We have 10 crystals of space group Cmcm and want the one whose shear modulus is 9 GPa, within 2 GPa. Each candidate gets its own PBEsol calculation in VASP 6.6.1, one after another. To start with, this is the volume per atom of each candidate from earlier calculations:

| candidate | volume per atom (Å³) |
|---|---|
| Rh2W | 14.11 |
| K2AgP | 27.40 |
| K2AuBi | 34.32 |
| Si3Ge | 20.64 |
| YGa | 23.15 |
| Ti3Ru | 15.12 |
| CuAgS | 17.61 |
| LaCN2F | 12.91 |
| LiTi2N3 | 10.96 |
| MgHf2O5 | 13.06 |

Among earlier results for crystals of space group Cmcm, those with a larger volume per atom mostly have a lower shear modulus, so that is what guides the choice here. The first candidate is K2AgP, with a shear modulus of 13 GPa. We're above the target, so we pick K2AuBi, whose volume per atom of 34.32 Å³ is larger. That gives 8 GPa. So this is the crystal we were looking for.